TiW (Cmmm): matching a target density by varying the biaxial strain in the (010) plane

The task was to set the biaxial strain in the (010) plane so that TiW (Cmmm) had a density of 11.78 g/cm³, within 0.02 g/cm³. Calculations with PBE in VASP 6.6.1 answered it. The answer had to come from runs at -0.8, 0, +0.8 and +1.6 %. Those were the only settings allowed.

First we tried 0 %. That gave 11.90 g/cm³. Stretching a crystal usually lowers its density. The value so far was too high, so this fixed the side to search. We ran +1.6 % and obtained 11.69 g/cm³. A straight line through the last two runs reached the target at about +0.91 %. The nearest available setting was +0.8 %. It gave 11.79 g/cm³. The result was close enough to the target of 11.78 g/cm³. The search ended after three runs.

For reference, every run is listed below in the order it was made.

| strain (%) | density (g/cm³) |
|---|---|
| 0 | 11.90 |
| 1.6 | 11.69 |
| 0.8 | 11.79 |